Which biaxial strain in the (001) plane gives YPtSb (half-Heusler) a density of 9.416 g/cm³, within 0.020 g/cm³? Runs with PBE in CP2K settle this. Restrict the search to -2, -1, 0, +1 and +2 %, since these are the only settings at which runs can be carried out.

Run 1 at 0 %: 9.212 g/cm³. The current result is too low. Given that stretching a crystal usually lowers its density, -1 % is the sensible next choice, and it yields 9.318 g/cm³. A straight line through the two latest results meets the target near -1.9 %, so the next run is at -2 %: 9.424 g/cm³. That lies within the tolerance, and the search is complete after three runs.

The runs described above are collected in the following table, in the order they were performed.

```
strain (%),density (g/cm³)
0,9.212
-1,9.318
-2,9.424
```